The problem is to find the thickness of a film with (001) faces at which the band gap of KI (rock salt) reaches 3.893 eV, within 0.004 eV. Calculations with PBE in VASP are used to answer it. Only the settings 7.2, 10.8, 14.4 and 18 Å may be used for runs. Intermediate values are not accessible.

A first calculation at 14.4 Å gives a value of 3.904 eV. This value is too high. One run alone cannot show which way to go, so we next calculate at 10.8 Å, with the result 3.911 eV.

The value has moved the wrong way, so the next setting, 18 Å, lies on the other side. It gives 3.891 eV. The result is within the tolerance, so the target of 3.893 eV is met and no further runs are needed.